Finding the pressure that gives Ge (P6_3/mmc) the wanted Debye temperature

The target is a Debye temperature of 349.36 K for Ge (P6_3/mmc), within 0.80 K, and the setting to be found is the pressure. All runs use PBEsol in VASP 6.6.1. Only the settings 0, 1.5, 3 and 6 GPa can be used for the calculations.

A first run at 0 GPa gives 342.74 K. The starting setting sat at the edge of what is available, and the value it produced is too low. That leaves only settings on one side. Running 3 GPa next gives 351.76 K.

A straight line through the last two runs reaches the target at about 2.2 GPa. The nearest available setting is 1.5 GPa, which gives 347.85 K. Between 1.5 GPa and 3 GPa, two adjacent settings, the result passes through 349.36 K, yet neither setting lands within the tolerance. The closest result is 347.85 K, from 1.5 GPa. A linear estimate places 349.36 K at roughly 2.1 GPa.